Which of these 13 crystals that contain hafnium has a band gap of 3.33 eV, within 0.20 eV? To find out, we calculate the band gap candidate by candidate, with HSEsol in VASP 6.6.1. The crystal structures were not relaxed with the same method. That step had already been done with PBEsol. Below, the candidates are listed with their mean atomic mass, which we know beforehand.

```
candidate	structure	mean atomic mass (u)
HfPbO3	cubic perovskite	87
KLaHf2O6	Amm2	63
HfTiPb2O6	I4/m	74
HfTiO4	P-4m2	48
ZrHf2TiSe8	I-42m	94
HfGeO4	P2/c	53
HfTiO4	I4_1/amd	48
HfC	zinc blende	95
HfRuSe4	P4/mmm	99
HfBeSi	P6_3/mmc	72
ZrHfO4	P-4m2	56
HfTiO4	I-4m2	48
HfO2	Pca2_1	70
```

In earlier results for crystals that contain hafnium, crystals whose mean atomic mass is higher mostly have a band gap that is smaller. This gives us a reasonable order in which to try the candidates. The calculation for HfTiO4 (I4_1/amd) comes first and gives 5.20 eV. Since the value is too high, the next candidate should have a higher mean atomic mass. We take KLaHf2O6, with 63 u, which gives 5.00 eV. The result is above the target. We therefore choose a candidate with a higher mean atomic mass, namely HfTiPb2O6 at 74 u, and obtain 3.43 eV. The result lies within the tolerance, which makes this the crystal sought. No further candidates need to be checked.